### Adjusting biaxial strain in its plane in TiSnSe4 (single layer) until the mean nearest-neighbour distance matches the target

Target for TiSnSe4 (single layer): a mean nearest-neighbour distance of 2.614 Å, within 0.002 Å. I change the biaxial strain in its plane and calculate each setting with PET-MAD-S 1.6 in UPET. My runs have to be done at one of 0, +1, +2 and +4 %.

The first run, at 0 %, gives 2.598 Å. The current value is too low, and stretching a crystal usually moves its atoms apart. That points me to +1 %, which came out at 2.606 Å. A straight line through the last two runs reaches the target at about +2.0 %. The nearest setting available is +2 %, which gives 2.614 Å. That matches 2.614 Å within tolerance. Done.

The table below collects the runs from this entry in the order I ran them.

<table>
<tr><th>strain (%)</th><th>mean nearest-neighbour distance (Å)</th></tr>
<tr><td>0</td><td>2.598</td></tr>
<tr><td>1</td><td>2.606</td></tr>
<tr><td>2</td><td>2.614</td></tr>
</table>